### Biaxial strain in its plane as a handle on the film height of WS2 (single layer)

The question here is which biaxial strain in its plane brings the film height of WS2 (single layer) to 3.094 Å, with a tolerance of 0.004 Å. The runs were done with PBEsol in VASP. We can run the calculations at 0, +1, +2 and +4 %, and at no other settings.

Our first run is at 0 %. It yields 3.136 Å. An extreme setting was used first, and the result was too high. The remaining candidates all lie on one side of it. Next is +1 %, with a result of 3.113 Å.

From the last two runs, a linear estimate places the target at about +1.8 %. At +2 %, the nearest available setting, we obtain 3.091 Å. That is within the tolerance, which ends the search after three runs.